Finding the share of C replaced by Si that gives Ta3Nb2C5 (Immm) a chosen mean nearest-neighbour distance

This section asks what share of C replaced by Si brings the mean nearest-neighbour distance of Ta3Nb2C5 (Immm) to 2.222 Å. A tolerance of 0.020 Å applies, and the calculations use optB88-vdW in CP2K 2026.2. Runs can be carried out at 0, 40, 60, 80 and 100 %, and at no other setting.

At 80 %, the first calculation gives 2.469 Å. The result lies above the target. A single run gives no direction, so the next run is at 60 %. This yields 2.348 Å. A linear estimate from the last two results points to about 39 %. The closest setting that can be used is 40 %. It yields 2.290 Å. The last two runs define a straight line that meets the target at roughly 17 %. The setting 0 % lies closest to this. It gives 2.230 Å. With this value the target is reached within the tolerance. The search is complete.